The search looks for the share of Zr replaced by Ti that brings the lattice parameter a of LiZr (P4/nmm) to 3.0222 Å within 0.0100 Å, using PBEsol calculations in VASP. Only the settings 0, 25, 50, 75 and 100 % are available for runs.

At 50 %, the first calculation gives 2.9347 Å.

The value is too low. With only one run the direction is unknown, so the next run probes 0 % and gives 3.0166 Å.

The result lies within the tolerance of the target, and the search stops after two runs.